Finding the biaxial strain in the (110) plane that gives BaSrHfTiO6 (I-4) a target density

We search for the biaxial strain in the (110) plane that sets the density of BaSrHfTiO6 (I-4) to 6.957 g/cm³ within 0.020 g/cm³. Each run uses PBEsol in GPAW. Calculations are available only at -2, -1, 0, +1 and +2 %.

The first run, at −2 %, gives 7.108 g/cm³. The result to date is too high. The next step follows from the fact that stretching a crystal usually lowers its density. Setting −1 % gives 7.010 g/cm³. The last two runs define a straight line. This line meets the target at about −0.5 %. We use 0 %, the nearest available setting, and obtain 6.913 g/cm³. The search ends without a setting inside the tolerance. The target, 6.957 g/cm³, falls between the results of the neighbours −1 % and 0 %. Of these, 0 % is closer, at 6.913 g/cm³. A linear estimate places the target at about −0.5 %.

The following table records each run in the sequence in which it was carried out.

| strain (%) | density (g/cm³) |
|---|---|
| −2 | 7.108 |
| −1 | 7.010 |
| 0 | 6.913 |